**Crystals of three elements screened for density**

The task is to find, among 10 crystals of three elements, one with a density of 11.685 g/cm³, within 0.300 g/cm³. Candidates are calculated one by one with EAM in LAMMPS. The following table gives the mean atomic mass, known in advance, for all candidates:

| candidate | structure | mean atomic mass (u) |
|---|---|---|
| FeCo6Pt7 | C2/m | 126.8 |
| Cu4AuPd3 | Pmm2 | 96.3 |
| FeCo2Pt | C2/m | 92.2 |
| Co2NiPt3 | C2/m | 127.0 |
| TaNi6W | P-6m2 | 89.6 |
| CoNi2Cu4 | Imm2 | 61.5 |
| Fe2Co2Ni | Imm2 | 57.6 |
| Co2NiPd | Pmmm | 70.7 |
| AlNiAg3 | Cm | 81.9 |
| Co2PdPt | Pmmm | 104.8 |

Among crystals of three elements, those with a higher mean atomic mass mostly have a higher density. We use this trend to choose the next candidate. We start with Fe2Co2Ni, which gives 8.488 g/cm³. The result is below the target, so we pick a crystal with a higher mean atomic mass. This is AlNiAg3, with 81.9 u. It yields 8.537 g/cm³. Since the result is too low, the next choice is Co2PdPt, with a higher mean atomic mass of 104.8 u. The calculation gives 13.426 g/cm³. By a linear estimate, the target corresponds to a mean atomic mass of about 96.6 u. Among those left, Cu4AuPd3 (96.3 u) is closest. The calculation gives 11.646 g/cm³. Its result lies within the tolerance of the target value, 11.685 g/cm³. This crystal is the one sought.